A series of PBEsol calculations in VASP was undertaken to establish the strain along [001] under uniaxial stress at which the Fermi velocity of NiPtMo (Imm2) lies within 0.008 ×10⁵ m/s of 4.217 ×10⁵ m/s. Calculations can be carried out only at the following settings: -2, -1, 0, +1 and +2 %.

The initial run was made at -1 % and produced 4.289 ×10⁵ m/s. The result lies above the target. Since one run alone does not indicate the direction of change, a further calculation was performed at +1 %. It gave 4.201 ×10⁵ m/s. The target is bracketed by the runs at -1 % and +1 %. An intermediate setting, 0 %, gives 4.240 ×10⁵ m/s. The available settings do not permit a result within the tolerance. The results for 0 % and +1 %, which are adjacent, bracket the target of 4.217 ×10⁵ m/s without either falling inside the tolerance. The setting +1 % comes nearest, with 4.201 ×10⁵ m/s, and linear interpolation gives an estimate of about +0.6 % for the target.

All of the runs discussed in this section are collected below in chronological order.

| strain (%) | mean Fermi velocity (×10⁵ m/s) |
|---|---|
| -1 | 4.289 |
| 1 | 4.201 |
| 0 | 4.240 |